At which strain along [100] under uniaxial stress does the volume per atom of NiGe (Pnma) reach 13.099 Å³, within 0.004 Å³? This was determined with PBEsol calculations in GPAW. Runs are restricted to -0.8, 0, +0.8 and +1.6 %.

The search begins at 0 %, where the result is 13.122 Å³. It is known that stretching a crystal usually gives it more volume. With the current value too high, −0.8 % is chosen next and yields 13.098 Å³. Since this is within the tolerance, no further runs are needed, and the search is complete after two runs.